**Search over biaxial strain in the (001) plane for a chosen density of states near the Fermi level of Fe3Ni (C2/m)**

At which biaxial strain in the (001) plane does the density of states near the Fermi level of Fe3Ni (C2/m) come to 1.137 states/eV per atom, within 0.008 states/eV per atom? Calculations with PBEsol in FLEUR answer this. Results are available for -1.6, -0.8, 0, +0.8 and +1.6 %, and nowhere in between.

First, at 0 %: 1.284 states/eV per atom. This is too high, and one run does not show which way to go, so a second run follows at +1.6 %. It gives 1.136 states/eV per atom.

This is within the tolerance, so the search ends here. Between the runs, an interpolation places exactly 1.137 states/eV per atom at about +1.589 %.